My goal was a density of 8.11 g/cm³ for Bi4Te3Se3 (Pm), within 0.01 g/cm³, by adjusting the biaxial strain in the (001) plane. I did the calculations in SevenNet 0.13.0 at the SevenNet-0+D3(BJ) level. The settings available to me are 0, +0.5, +1 and +1.5 %, and nothing in between.

I started at 0 % and got 8.19 g/cm³.

The value so far was too high. Since stretching a crystal usually lowers its density, I knew which side to go to, and the next run at +0.5 % gave 8.16 g/cm³.

A linear estimate from the two latest runs gives about +1.33 %. The nearest available setting is +1.5 %, and there the result was 8.08 g/cm³.

The last two runs, joined by a straight line, point to about +1.13 %. I went with +1 %, the closest I could do, which gave 8.12 g/cm³.

That falls within the tolerance, so I did not need further runs. It took four runs in all.

The table below collects the runs described above, in the order in which I made them.

```
strain (%)  density (g/cm³)
0                      8.19
0.5                    8.16
1.5                    8.08
1                      8.12
```